# Dependence of the lattice parameter c of Ti6AlSiC4 (P-6m2) on pressure

Calculations with VASP 6.6.1 at the PBE level are used to find the pressure at which Ti6AlSiC4 (P-6m2) has a lattice parameter c of 17.90 Å ± 0.01 Å. Runs exist for 0, 2, 4 and 8 GPa only. Other settings are not covered.

Starting value: 18.03 Å at 4 GPa.

8 GPa is chosen next. The value so far is too high, and pressure usually shortens the lattice parameters. The run with 8 GPa gives 17.90 Å.

That lies within the tolerance, so no further runs are made.